## Band gap across crystals of space group R-3 that contain oxygen and choice of a crystal with the wanted value

Using CP2K with PBE, the band gap was computed candidate by candidate to find which of 11 crystals of space group R-3 that contain oxygen comes to 2.7 eV within 0.1 eV. Prior to computing the properties, each structure was relaxed with r2SCAN. The table that follows gives the mean atomic mass of each candidate, known in advance.

```
candidate   mean atomic mass (u)
La2FeBiO6                     64
MnGeO3                        35
La2TiZnO6                     49
MgTiO3                        24
Mg6WTeO12                     32
ZrTeH2O6                      32
AgNbO3                        50
NaSbO3                        39
CdSnO3                        56
Mg6TeSeO12                    27
TiZnO3                        32
```

Among crystals of space group R-3 that contain oxygen, a higher mean atomic mass has mostly gone with a smaller band gap in earlier results, and the choice of candidates follows this trend.

For MgTiO3, the first candidate, the result is 3.6 eV. Too high. A crystal with a higher mean atomic mass is chosen, MnGeO3 (35 u), and gives 1.3 eV. A linear estimate from the last two results places the target near a mean atomic mass of 28 u, so Mg6TeSeO12, at 27 u the closest among those left, is calculated next. It yields 2.8 eV. This crystal is therefore the one sought, and the search ends here.